# The maximum atomic spin moment of crystals that contain gold: a screening for a target value

We seek a crystal with a maximum atomic spin moment of 2.98 μB, within 0.20 μB, among 12 crystals that contain gold. Each candidate is calculated in turn with PBE+U, using VASP. Earlier calculations give the volume per atom of each candidate. The values are listed below.

| candidate | structure | volume per atom (Å³) |
|---|---|---|
| EuAl2Au2 | P4/nmm | 21.3 |
| Eu2Au5C4 | Fmmm | 16.9 |
| Na4CrAuO5 | Cmcm | 13.7 |
| Gd2Cu4Au2As5 | I4/mmm | 18.7 |
| Ca4MnAuO6 | Cmcm | 14.2 |
| MnAu2F6 | P4_2/mnm | 15.4 |
| Ni3AuO4 | P4_2mc | 11.5 |
| EuCo9Au4 | I4/mcm | 15.1 |
| CrAu2F6 | P4_2/mnm | 15.3 |
| Ca2GdAu14Sb | P3m1 | 20.6 |
| VFeAu2F7 | Imma | 14.8 |
| Ba4MnAuO6 | Cmcm | 18.9 |

In crystals that contain gold, the maximum atomic spin moment has mostly increased with the volume per atom in earlier results. The search relies on this tendency when choosing candidates. For the first candidate, Ni3AuO4, the maximum atomic spin moment is 1.73 μB. Too low a value calls for a larger volume per atom. The candidate Ca4MnAuO6, with 14.2 Å³, is calculated next and gives 4.20 μB. A straight line through the last two results puts the target at a volume per atom of about 12.9 Å³. Of the remaining candidates, Na4CrAuO5 comes nearest, with 13.7 Å³. It gives 2.89 μB. With this result the sought crystal is found. The search is complete.